For CrRh3 (Cu3Au type), we look for the biaxial strain in the (001) plane giving a mean nearest-neighbour distance of 2.6174 Å, accepting results within 0.0030 Å. The calculations use PBEsol in VASP 6.6.1. Runs are possible at -2, -1, 0, +1 and +2 % and at no other setting.

The first run, at 0 %, gives 2.6437 Å.

Because stretching a crystal usually moves its atoms apart and the current value is too high, the workflow selects -2 % as the next setting. It returns 2.5908 Å.

A straight line through the last two runs reaches the target at about -1.0 %. The nearest available setting is -1 %, which gives 2.6172 Å.

This lies within the tolerance, so the search ends.